We look for the biaxial strain in the (0001) plane at which WMoN2 (P-3m1) has a Fermi velocity of 7.21 ×10⁵ m/s, within 0.02 ×10⁵ m/s, using r2SCAN in VASP 6.6.1. Structure relaxation had been done separately, with PBE. Keep in mind that runs can be done only at 0, +1, +2 and +3 %.

The search begins with a run at 0 %, which gives 7.46 ×10⁵ m/s.

Since the first run already used a setting at the edge of the range and gave too high a value, only one direction is left. The run with +1 % gives 7.37 ×10⁵ m/s.

A straight line through the last two runs reaches the target at about +2.8 %. The nearest available setting is +3 %, which gives 7.04 ×10⁵ m/s.

A straight line through the two latest results hits the target at about +2.0 %. The closest setting is +2 %, with a result of 7.22 ×10⁵ m/s.

That is within the tolerance, which ends the search after four runs.